Which of 9 crystals that contain carbon had a minimum direct gap of 0.5 eV, to within 0.1 eV, was determined by calculating one candidate at a time with PBE in FLEUR MaX-R8.1. The geometries used here came from an earlier relaxation with PBEsol. The mean atomic mass was already known for every candidate, as listed below.

```
candidate,structure,mean atomic mass (u)
Ga2CS,R3m,45.88
Li2Mg2CS,P4mm,17.76
Al2CO,P-6m2,20.49
Si3SnC4,P-43m,31.38
Be2C,antifluorite,10.01
ZrSiC2,P3m1,35.83
HfC,zinc blende,95.25
ScZnInC2,P-4m2,49.84
TiC,zinc blende,29.94
```

For crystals that contain carbon, earlier results showed that the minimum direct gap was mostly smaller where the mean atomic mass was higher. The search made use of this.

The first candidate was Al2CO, with a minimum direct gap of 1.9 eV.

A result that high called for a higher mean atomic mass. The next candidate, ScZnInC2, with a mean atomic mass of 49.84 u, gave 0.5 eV.

This crystal was the one sought, and no further candidates were examined.